Finding the strain along [001] under uniaxial stress that gives Mg2SiGeO6 (Cc) a chosen band gap

At which strain along [001] under uniaxial stress does the band gap of Mg2SiGeO6 (Cc) reach 3.29 eV, within 0.01 eV? Calculations with PBEsol in VASP 6.6.1 answer this. The choice is limited to -2.4, -1.2, 0, +1.2 and +2.4 %, since runs are possible only there.

At +1.2 %, the first run gives 3.26 eV.
Too low, but a single run gives no direction. A second run at -1.2 % gives 3.33 eV.
The last two runs, joined by a straight line, point to about +0.2 %. At 0 %, the nearest available setting, the value is 3.29 eV.
This is within the tolerance, so the search ends after three runs.